### Adjustment of biaxial strain in the (0001) plane to reach a set volume per atom for WMoSe2S2 (P-6m2)

Calculations with rev-vdW-DF2 in Quantum ESPRESSO were used to find at which biaxial strain in the (0001) plane the volume per atom of WMoSe2S2 (P-6m2) came to 18.37 Å³, within 0.07 Å³. The available settings were limited to -3.6, -2.4, -1.2 and 0 %, and no runs were made at other values.

A first calculation at -3.6 % yielded 18.17 Å³. It was known that stretching a crystal usually gives it more volume. As the value was too low, -1.2 % was chosen next, and it gave 18.87 Å³. The straight line through the two most recent results crossed the target near -2.9 %. At -2.4 %, the nearest available setting, the result was 18.52 Å³. The search ended without a matching setting. Between -3.6 % and -2.4 %, which were adjacent, the results bracketed 18.37 Å³ without either lying within the tolerance. The nearest value, 18.52 Å³, belonged to -2.4 %. A straight line through both results crossed 18.37 Å³ near -2.9 %.